To find the biaxial strain in the (0001) plane at which CoPtO2 (R-3m) attains a mean nearest-neighbour distance of 1.956 Å, within 0.001 Å, we performed a series of PBE+U calculations with VASP. Since runs are possible only at 0, +1.5, +3 and +4.5 %, the answer is restricted to these values.

An initial calculation at 0 % yields 1.937 Å.

It is known that stretching a crystal usually moves its atoms apart. As the current result was too low, this pointed to +3 % as the next setting, and the run there gave 1.956 Å. This value lies within the tolerance, so the search was complete after two runs.